### Tuning the mean nearest-neighbour distance of FeNi (P4mm) by biaxial strain in the (001) plane

The question is at which biaxial strain in the (001) plane the mean nearest-neighbour distance of FeNi (P4mm) reaches 2.492 Å, within 0.002 Å. I answer it with PBE calculations in VASP 6.6.1. The protocol allows runs at -1.5, -1, -0.5 and 0 % and at no other settings.

Run 1 is at 0 %. It gives 2.505 Å.

The result so far is too high. Since stretching a crystal usually moves its atoms apart, I move to -0.5 %, which gives 2.492 Å. This is within the tolerance, so I stop here.